Calculations with PBEsol in GPAW 26.7.0 locate the strain along [0001] under uniaxial stress at which the Fermi velocity of MgZrBi2 (R-3m) comes to 5.010 ×10⁵ m/s, accepting a deviation of 0.009 ×10⁵ m/s. We compute this quantity only at -1, -0.5, 0, +0.5 and +1 %.

Starting at 0 %, we obtain a value of 4.924 ×10⁵ m/s. This lies below the target, and one point cannot show how the value changes, so a second run follows at -1 %. It gives 5.013 ×10⁵ m/s. With this value inside the tolerance around the target of 5.010 ×10⁵ m/s, the search concludes. Between the runs, an interpolation gives exactly 5.010 ×10⁵ m/s at roughly -0.966 %.